Question: for which share of In replaced by Ag is the density of GaInS2 (I4/mcm) equal to 4.79 g/cm³, within 0.02 g/cm³? I settle it with calculations at the PBEsol level in VASP. I can only carry out calculations at 0, 25, 50, 75 and 100 % and at no other setting.

A first run at 100 % yields 5.21 g/cm³.

Starting from the extreme setting gave a value that is too high, so I move inward to 50 %. The result is 4.79 g/cm³.

With this I have met the target of 4.79 g/cm³ after two runs.